**Selection from crystals that contain iodine by volume per atom**

Using VASP with PBE+D3(BJ), the volume per atom was computed candidate by candidate to find which of 11 crystals that contain iodine comes to 32.1 Å³ within 0.6 Å³.

For each candidate, the known mean atomic mass is given in the following table.

| candidate | structure | mean atomic mass (u) |
|---|---|---|
| Li4I2O | I4/mmm | 42.5 |
| Hg2PI | R3m | 139.8 |
| AgAuI2O8 | R3m | 57.2 |
| PbI2 | P6_3mc | 153.7 |
| Cu2ICl | P4mm | 72.4 |
| WAsI | P-6m2 | 128.6 |
| ScBiPI | P3m1 | 103.0 |
| RhAsI | P3m1 | 101.6 |
| LiBiI4 | C2/m | 120.6 |
| Be2BiI | P3m1 | 88.5 |
| Bi2SbAsS4I4 | Pm | 104.2 |

Since, for crystals that contain iodine, a higher mean atomic mass has mostly been found together with a larger volume per atom, this trend served as a guide for the choice.

Calculation starts with Bi2SbAsS4I4, which gives 28.9 Å³. Below target. Next is WAsI, chosen for its higher mean atomic mass (128.6 u), with the result 20.7 Å³. Against the expectation from the mean atomic mass, WAsI moves the result away from the target, showing that other factors matter as well. Since the value falls short, a candidate with a higher mean atomic mass comes next. That is PbI2 (153.7 u), which gives 41.9 Å³. A linear estimate from the last two results places the target near a mean atomic mass of 142.1 u, so Hg2PI, at 139.8 u the closest among those left, is calculated next. It yields 31.8 Å³. This crystal is therefore the one sought, and the search ends here.